## Locating a specified density among crystals of three elements

The search covers 11 crystals of three elements and stops at one whose density is 2.3 g/cm³, within 0.2 g/cm³. Calculations use PBE in VASP, one candidate per run.

The table below gives the known mean atomic mass for every candidate.

```json
[
  {"candidate": "NaMoH4", "structure": "P6/mmm", "mean atomic mass (u)": 20.5},
  {"candidate": "Ta2GeO", "structure": "P-4m2", "mean atomic mass (u)": 112.6},
  {"candidate": "MgCdSe2", "structure": "P-3m1", "mean atomic mass (u)": 73.7},
  {"candidate": "Sc4GeSe", "structure": "I422", "mean atomic mass (u)": 55.2},
  {"candidate": "CaCo2As2", "structure": "I4/mmm", "mean atomic mass (u)": 61.6},
  {"candidate": "Zr3PdSe4", "structure": "R-3m", "mean atomic mass (u)": 87.0},
  {"candidate": "KGeO", "structure": "P6mm", "mean atomic mass (u)": 42.6},
  {"candidate": "ScZr2F3", "structure": "P31m", "mean atomic mass (u)": 47.4},
  {"candidate": "ZrWN2", "structure": "P-6m2", "mean atomic mass (u)": 75.8},
  {"candidate": "Zr3GeTe4", "structure": "P-3m1", "mean atomic mass (u)": 107.1},
  {"candidate": "Cd3Se2S", "structure": "I-4m2", "mean atomic mass (u)": 87.9}
]
```

In crystals of three elements, the density is mostly higher when the mean atomic mass is higher, as earlier results show. The search uses this trend to pick candidates.

First calculated is Sc4GeSe. Its density comes out as 4.4 g/cm³. Too high. The next candidate, KGeO, has a lower mean atomic mass of 42.6 u and gives 2.2 g/cm³. The result is close enough to the target, and the search stops at this crystal.